To find which of 9 films with (100) faces that contain arsenic reaches an electron affinity of 4.006 eV, to within 0.020 eV, the candidates go through r2SCAN calculations in VASP 6.6.1 one at a time. These calculations start from structures that had already been relaxed with PBE.

Earlier calculations give the band gap of each candidate, as listed below.

\begin{tabular}{lrrr}
\hline
candidate & crystal structure & film & band gap (eV) \\
\hline
Al10Ga5Sb6As9(100) & – & 10 Å, Sb at the surface & 0.6 \\
In3SbAsP(100) & Imm2 & 11.1 Å & 0.7 \\
In5Sb4As(100) & I-4m2 & 9.3 Å & 0.8 \\
Ga3As2N(100) & Imm2 & 7.6 Å & 1.5 \\
In5As4P(100) & I-4m2 & 4.3 Å & 1.8 \\
GaIn2Sb2As(100) & Imm2 & 8.9 Å & 1.0 \\
AlIn2AsP2(100) & Imm2 & 4.2 Å & 2.2 \\
Ga3Sb2As(100) & Imm2 & 8.6 Å & 0.9 \\
AlIn2As3(100) & I-4m2 & 8.5 Å & 1.3 \\
\hline
\end{tabular}

A pattern from earlier results for films with (100) faces that contain arsenic helps here: those whose band gap is larger mostly have an electron affinity that is smaller.

Calculated first, AlIn2AsP2(100) yields an electron affinity of 3.546 eV.

The value is below the target, so the next choice is GaIn2Sb2As(100), with a smaller band gap of 1.0 eV, and it gives 3.838 eV.

Since the result is too low, the search turns to Al10Ga5Sb6As9(100), whose band gap is smaller at 0.6 eV. Its result is 4.277 eV.

The last two results, taken along a straight line, suggest a band gap of about 0.8 eV. Among the remaining candidates, In5Sb4As(100) with 0.8 eV lies closest. Its result is 4.003 eV.

That is close enough to the target to end the search, after four runs, with this crystal.